**Screening crystals that contain germanium by effective hole mass**

Calculations with r2SCAN in GPAW are used to find which of 12 crystals that contain germanium reaches an effective hole mass of 0.403 mₑ, within 0.030 mₑ. We go through the candidates one by one. The atomic positions and cell shapes had already been relaxed with rev-vdW-DF2. The present calculations start from those structures. Earlier calculations provide a useful starting point. The table lists the band gap of every candidate.

| candidate | structure | band gap (eV) |
|---|---|---|
| MnGeBi2Te5 | P3m1 | 0.675 |
| Sc2Ge2S5 | P-3m1 | 1.100 |
| Y2Ge2Te5 | P-3m1 | 0.988 |
| GeSnTeSe | Pmc2_1 | 0.536 |
| Lu2Ge2Te5 | P-3m1 | 0.900 |
| Ge2SeS | Pmn2_1 | 0.960 |
| GeSnSeS | Pm | 0.818 |
| GeSnO2 | Cmc2_1 | 1.806 |
| Ge4SeS3 | Pm | 1.123 |
| GeBi4Te7 | P-3m1 | 0.617 |
| ScGe2SbS5 | P3m1 | 0.851 |
| GeSnS2 | P4/nmm | 0.311 |

Earlier results for crystals that contain germanium show that those with a larger band gap mostly have a larger effective hole mass. We use this to guide the choice. The first candidate is Ge2SeS, which gives 0.297 mₑ. That is too low, so next we pick a crystal with a larger band gap: Sc2Ge2S5, at 1.100 eV. It gives 0.378 mₑ. That is close enough to 0.403 mₑ, and the search ends with this crystal.